Using the unnamed code at the r2SCAN+rVV10 level, we search for the share of Al replaced by Sc at which YAl3O6 (R3) attains a band gap of 5.58 eV, to within 0.20 eV. Runs are available exclusively at 0, 33.3, 66.7 and 100 %, and no intermediate settings were examined.

A first run is performed at 0 % and gives 5.86 eV.

The starting setting lay at the end of the available range and produced a value that was too high. Only settings on one side are thus admissible, and 33.3 %, tested next, gives 5.07 eV.

The target of 5.58 eV lies between the results for the adjacent settings 0 % and 33.3 %, yet neither falls within the tolerance. The closer of the two is 0 %, at 5.86 eV, and linear interpolation places the target at approximately 12 %.